At which pressure does the lattice parameter b of NbInP2I2 (P2/m) come to 3.677 Å, within 0.005 Å? Calculations with PBE+D3(BJ) in VASP give the answer. Calculations are available only at the following settings: 0, 1.5, 3 and 4.5 GPa.

We start at 0 GPa, which gives 3.752 Å. At this point the result is too high. It is known that pressure usually shortens the lattice parameters. The search therefore continues with 3 GPa, and the value becomes 3.678 Å. Since this is within the tolerance, the search is complete.